## Looking through films that contain scandium for a target ionisation energy

This search goes through 15 films that contain scandium, calculating one ionisation energy at a time with PBE in VASP, until one comes within 0.08 eV of 5.29 eV. The structures used here come from an earlier relaxation with PBEsol, not with the method of the present calculations.

The band gap of each candidate is known from earlier calculations and is listed below.

```json
[
  {"candidate": "Sc2Al5Ga3N10(11-20)", "crystal structure": "–", "film": "8 Å, Sc at the surface", "band gap (eV)": 2.279},
  {"candidate": "ScIn3N4(10-10)", "crystal structure": "–", "film": "12 Å, Sc at the surface", "band gap (eV)": 0.725},
  {"candidate": "Sc2Si2O7(110)", "crystal structure": "C2/m", "film": "5.1 Å", "band gap (eV)": 3.757},
  {"candidate": "ScAlN2(010)", "crystal structure": "C2/m", "film": "4.5 Å", "band gap (eV)": 0.387},
  {"candidate": "Sc2CS(11-20)", "crystal structure": "P3m1", "film": "5.6 Å", "band gap (eV)": 1.031},
  {"candidate": "ScGe2SbTe5(010)", "crystal structure": "Cm", "film": "8.9 Å", "band gap (eV)": 0.263},
  {"candidate": "ScAl2InN4(11-20)", "crystal structure": "P3m1", "film": "8.3 Å", "band gap (eV)": 1.438},
  {"candidate": "Sc2AlN3(001)", "crystal structure": "Immm", "film": "9.2 Å", "band gap (eV)": 0.879},
  {"candidate": "Sc2O3(11-20)", "crystal structure": "R3m", "film": "10.2 Å", "band gap (eV)": 3.734},
  {"candidate": "YScN2(110)", "crystal structure": "P4/mmm", "film": "4.7 Å", "band gap (eV)": 0.352},
  {"candidate": "ScAlGaN3(11-20)", "crystal structure": "P3m1", "film": "9.7 Å", "band gap (eV)": 1.944},
  {"candidate": "Li2ScInO4(100)", "crystal structure": "I-4m2", "film": "6.4 Å", "band gap (eV)": 2.603},
  {"candidate": "ScInN2(11-20)", "crystal structure": "R-3m", "film": "9.8 Å", "band gap (eV)": 0.472},
  {"candidate": "ScAl2P3(11-20)", "crystal structure": "P-6m2", "film": "3.6 Å", "band gap (eV)": 0.511},
  {"candidate": "Sc2GeTe4(100)", "crystal structure": "I-4m2", "film": "8.7 Å", "band gap (eV)": 0.496}
]
```

For films that contain scandium, a larger band gap has mostly gone together with a higher ionisation energy in earlier results, and this helps us decide which candidate to try. For YScN2(110), the first candidate, the calculated ionisation energy is 2.75 eV. Too low. The next choice is Sc2O3(11-20), with a larger band gap of 3.734 eV, and it yields 5.25 eV. With a result this close to 5.29 eV, this crystal is the answer, found after two runs.